Finding the pressure that gives CuGeO2 (P4/nmm) its target lattice parameter c

At which pressure does the lattice parameter c of CuGeO2 (P4/nmm) hit 7.7227 Å, within 0.0200 Å? We find out by running r2SCAN calculations in the unnamed plane-wave code. For this study, runs are limited to 0, 2.5, 5 and 7.5 GPa, with nothing in between.

First up is 2.5 GPa, giving 7.9118 Å. So far the result is too high. We know that pressure usually shortens the lattice parameters, so that points to 7.5 GPa as the next setting. It gives 7.7191 Å. That result is within the tolerance, which wraps up the search after two runs.